Calculations with r2SCAN in the unnamed plane-wave code were used to find the thickness of a film with (010) faces at which AlGa3As2P2 (Cm) has an ionisation energy of 5.54 eV, within 0.01 eV. Runs can only be carried out at the following settings: 3.9, 5.9, 7.9 and 9.8 Å.

The first run, at 9.8 Å, gave 5.47 eV.
Since the first run already used an extreme setting and its value came out too low, the search could only continue in one direction. The next run was made at 7.9 Å, which gave 5.51 eV.
The direction was right but the step too short, so the search went on to 3.9 Å, which gave 5.75 eV.
As the target is bracketed by the runs at 3.9 Å and 7.9 Å, a run at 5.9 Å, between them, followed and gave 5.54 eV.
The target of 5.54 eV is met within the tolerance, so no further runs were needed.